Search over pressure for a given band gap of H2SeC4N (P2_1/c)

The question is which pressure brings the band gap of H2SeC4N (P2_1/c) to 2.906 eV, with a tolerance of 0.007 eV. It is answered with r2SCAN+D3(BJ) calculations in the unnamed code. No runs can be made at settings other than 0, 0.5, 1 and 1.5 GPa.

At 0 GPa, the first calculation gives 2.949 eV. The first run used the setting at one end of the range. Its value was too high. Only settings on one side are left, so 1 GPa is next. It gives 2.857 eV.

A linear estimate based on the last two runs gives roughly 0.47 GPa. The next run uses 0.5 GPa, nearest to that, and yields 2.904 eV. This is within the tolerance, and the search ends here.